Calculations with r2SCAN+rVV10, performed with the unnamed code, are used to establish at which share of Ge replaced by Sn the lattice parameter a of GeSiC2 (P-6m2) comes to 3.174 Å within 0.010 Å. The settings open to calculation are restricted to 0, 33.3, 66.7 and 100 %.

A value of 3.368 Å results from the first run, at 100 %.
A value that is too high was obtained in the first run, which used the end point of the range of settings. The remaining settings all lie on one side of it, and 66.7 % is taken next. It gives 3.288 Å.
A straight line through the last two runs reaches the target at about 19 %. The nearest available setting is 33.3 %, which gives 3.215 Å.
From a straight line through the two most recent results, the target is expected at about 15 %. At 0 %, the closest setting available, 3.150 Å is obtained.
Although the results for the neighbouring settings 0 % and 33.3 % lie on either side of the target of 3.174 Å, both fall outside the tolerance. The best available result is therefore that for 0 %, namely 3.150 Å. If the result is assumed to vary linearly between 0 % and 33.3 %, the target corresponds to about 12 %.